# Which of the crystals that contain nickel has the density we want?

There are 9 crystals that contain nickel to choose from, and the target is a density of 7.33 g/cm³, within 0.30 g/cm³. Each candidate gets its own PBE calculation in the unnamed code. For every candidate, the mean atomic mass is known in advance, as follows.

```
candidate   structure  mean atomic mass (u)
NiBiSO2          P4mm                 66.35
Ni2Pd           P-3m1                 74.60
FeNi4Ir2Ge     P4/mmm                 93.46
Co3NiPt4        Im-3m                126.98
Ti2AlNi2P         R3m                 45.18
ZnNiSn8          C222                107.38
NiSi        CsCl type                 43.39
NiPb3P4         I-42m                100.52
Ni3SO6             R3                 30.41
```

Previous results offer a hint for crystals that contain nickel: where the mean atomic mass is higher, the density is mostly higher too.

First up is Co3NiPt4, with a result of 15.41 g/cm³. Above the target, then. Next in line is Ti2AlNi2P, chosen for its lower mean atomic mass of 45.18 u, and it gives 5.10 g/cm³. A straight line through the last two results puts the target at a mean atomic mass of about 62.87 u. Of the candidates left, NiBiSO2 comes nearest (66.35 u), and it gives 7.11 g/cm³. This crystal fits, and the search ends here.